Out of 11 crystals that contain hydrogen we seek one whose density is 12.60 g/cm³ to within 0.50 g/cm³, computing the density for one candidate at a time with PBE in VASP.

The mean atomic mass of each candidate is already known and is listed below.

| candidate | structure | mean atomic mass (u) |
|---|---|---|
| AlH7 | P6_3/mcm | 4 |
| Cs3H | Pmmm | 100 |
| MgZrH4 | Cmmm | 20 |
| Hf3H2 | P-3m1 | 107 |
| Mg2H3 | Cmmm | 10 |
| TiH6 | Pm-3m | 8 |
| LiRe2H3 | P6/mmm | 64 |
| Ta4H3 | P222 | 104 |
| K16H | Pm | 37 |
| H11NO4 | P1 | 6 |
| Hf2H | antifluorite | 119 |

Earlier results for crystals that contain hydrogen show that those with a higher mean atomic mass mostly have a higher density. This guides the choice of the next candidate. AlH7 is calculated first, and its density is 0.62 g/cm³. The value is too low. We move to a higher mean atomic mass and take Cs3H (100 u), which gives 2.18 g/cm³. The result lies below the target, which points to a higher mean atomic mass. The next candidate is Hf2H, with 119 u, and it gives 12.11 g/cm³. Hf2H meets the target of 12.60 g/cm³ with 12.11 g/cm³, after three runs.